### Setting the volume per atom of ZnSe (zinc blende): a search over biaxial strain in the (110) plane

ZnSe (zinc blende): the biaxial strain in the (110) plane is sought at which the volume per atom equals 23.49 Å³ within 0.07 Å³. Runs use PET-MAD-S 1.6 in UPET. The available settings are limited to 0, +1, +2 and +3 %.

Starting at 0 %, the calculation gives 22.73 Å³.

The result so far is too low, and stretching a crystal usually gives it more volume. This points to +1 %, which gives 23.04 Å³.

From a straight line through the two latest results, the target is expected near +2.5 %. At +2 %, the nearest setting available, the result is 23.35 Å³.

The step was in the right direction but too small. At +3 %, further along, the result is 23.68 Å³.

No setting meets the tolerance. The target 23.49 Å³ lies between the results of the neighbouring settings +2 % and +3 %, but neither is close enough. The closest is +2 %, at 23.35 Å³. Linear interpolation between the two reaches the target at about +2.4 %.

The table gives every run in chronological order.

| strain (%) | volume per atom (Å³) |
|---|---|
| 0 | 22.73 |
| 1 | 23.04 |
| 2 | 23.35 |
| 3 | 23.68 |